Among 8 crystals of space group P-4m2, we look for one whose effective hole mass equals 3.0 mₑ within 0.1 mₑ. GPAW 26.7.0 calculates the effective hole mass at the r2SCAN level for one candidate at a time.

The following table gives the minimum direct gap of the candidates, taken from earlier calculations.

```
candidate	minimum direct gap (eV)
AlBP2	1.05
Zr2Hf4SiGeO16	4.51
Zr3HfS8	1.19
NaHfCuN2	1.12
YGaN2	2.15
GePbC2	0.56
CdPbSe2	1.41
Zn3HgSe4	1.00
```

Earlier results show a trend within crystals of space group P-4m2. A larger minimum direct gap mostly comes with a larger effective hole mass, which points to the next candidate.

1. The first candidate is AlBP2, with an effective hole mass of 0.3 mₑ.
2. Below target. Next comes Zr2Hf4SiGeO16, with a larger minimum direct gap (4.51 eV), and the result is 3.0 mₑ.

This crystal fits the target of 3.0 mₑ, and the search stops here.